To find where the mean nearest-neighbour distance of ZrHf2Se4S2 (Cm) comes to 2.5707 Å, within 0.0020 Å, we vary the pressure and calculate each setting with r2SCAN+D3(BJ) in VASP. Only the settings 0, 2, 4 and 8 GPa are available for calculation.

The search opens at 0 GPa with a result of 2.5936 Å. So far the result is too high, and physics points the way: pressure usually brings the atoms closer together. The search therefore tries 2 GPa and obtains 2.5811 Å. Drawing a straight line through the two latest points puts the target near 3.7 GPa. At 4 GPa, the nearest setting we can use, the value is 2.5700 Å. This result lies close enough to the target of 2.5707 Å, and the search ends after three runs.